Screening films that contain aluminium by ionisation energy

Which of these 10 films that contain aluminium reaches an ionisation energy of 5.707 eV, to within 0.080 eV? To find out, we run PBEsol calculations in CP2K 2026.2, one crystal after another.

Earlier calculations give the band gap of all candidates, collected in the following table.

| candidate | crystal structure | film | band gap (eV) |
|---|---|---|---|
| YAl2N3(10-10) | P-3m1 | 13.4 Å | 0.17 |
| AlGa2Sb3(110) | C222_1 | 11.6 Å | 0.51 |
| Al2GaInN4(100) | I-4 | 11.4 Å | 0.34 |
| Al2GaAs2P(11-20) | P3m1 | 4.0 Å | 1.83 |
| AlGa4As5(100) | I-4 | 18.0 Å | 0.72 |
| AlBPN(11-20) | R3m | 7.9 Å | 0.87 |
| Al2Ga2InAs5(11-20) | R3m | 6.1 Å | 0.20 |
| AlGa2N3(11-20) | P3m1 | 9.5 Å | 1.87 |
| InAlN2(110) | P4/mmm | 6.6 Å | 0.20 |
| AlIn2As2P(010) | Imm2 | 12.5 Å | 0.99 |

Earlier results for films that contain aluminium show that those with a larger band gap mostly have a higher ionisation energy. This guides which candidate to try next.

For AlGa2N3(11-20), the first candidate, we get 5.801 eV.

Too high, so we pick a candidate with a smaller band gap. AlIn2As2P(010) has 0.99 eV and gives 4.990 eV.

The last two results, joined by a straight line, point to a band gap near 1.77 eV. Running Al2GaAs2P(11-20), whose band gap of 1.83 eV is the nearest among those left, gives 5.541 eV.

Summary of the search: the results so far, together with the rule that steered it, place the wanted band gap between 1.83 eV and 1.87 eV. None of the candidates left untried falls within those bounds, so the search ends with no match. The closest value came from AlGa2N3(11-20), at 5.801 eV.